Calculations at the PET-OMAD-S level in UPET were used to locate the biaxial strain in the (001) plane at which BaZr2PbO6 (P4/mmm) attains a strain normal to the plane of -0.261 %, to within 0.050 %. Runs can be carried out only at -1, -0.5, +0.5 and +1 %, with no intermediate settings.

A first calculation at -1 % gives a value of 0.549 %.
With the current value too high, the choice of the next setting follows from the fact that a crystal that is stretched in a plane usually gets thinner across it. Accordingly, -0.5 % is calculated next and yields 0.272 %.
From a straight line through the last two points, the target should lie at roughly +0.46 %. The run at +0.5 %, the nearest setting available, yields -0.263 %.
The value is within the tolerance, which ends the search.

A full record of these runs, arranged in the order in which they were performed, is given in the table that follows.

| strain (%) | normal strain (%) |
|---|---|
| -1 | 0.549 |
| -0.5 | 0.272 |
| 0.5 | -0.263 |